Among 14 crystals of four elements, we searched for one with a minimum direct gap of 4.813 eV to within 0.200 eV. Each candidate was calculated in turn with PBEsol as implemented in VASP.

The table below gives the known mean atomic mass for each candidate.

| candidate | structure | mean atomic mass (u) |
|---|---|---|
| Li6AsPO8 | P23 | 17.22 |
| Mg4SiSnO8 | C2/m | 26.57 |
| SrTaNO2 | P4mm | 62.91 |
| NaYBr2Cl2 | R3m | 57.10 |
| AlGaSbP | R3m | 62.36 |
| ScAl2InO6 | P2_1/c | 30.97 |
| Lu2MgHfO6 | R3 | 64.87 |
| Mg4Hg2SeS5 | P3m1 | 61.47 |
| NaLi2Bi3S6 | C2/m | 71.35 |
| Rb4PtSnBr12 | P-3m1 | 89.69 |
| GaInTl2Se4 | I-42m | 113.65 |
| NaAsBrN | R3m | 47.96 |
| Cs2Ca2BrCl5 | Cmmm | 60.31 |
| CaCdB4H16 | Cmm2 | 9.63 |

The search is guided by a trend seen in earlier results for crystals of four elements. In these, a higher mean atomic mass is mostly accompanied by a smaller minimum direct gap.

We started with Mg4SiSnO8, which gave 3.066 eV. The value was too low. The next candidate, CaCdB4H16, has a lower mean atomic mass of 9.63 u, and it gave 4.822 eV. It is therefore the crystal that was looked for. The search required two runs.